We look for the strain along [1-100] under uniaxial stress at which the mean nearest-neighbour distance of Co2AgAu (P-6m2) reaches 2.676 Å within 0.001 Å, and answer this with EAM calculations in LAMMPS. Calculations are possible at 0, +0.75, +1.5 and +2.25 % and at no intermediate or further settings.

Our first run uses 0 % and returns 2.681 Å. A first result above the target at the outermost setting leaves only one direction open. The search therefore turns to +1.5 % and finds 2.672 Å. The last two runs, joined by a straight line, point to about +0.83 %. At +0.75 %, the nearest available setting, the result is 2.676 Å. With this value inside the tolerance, no further run is needed.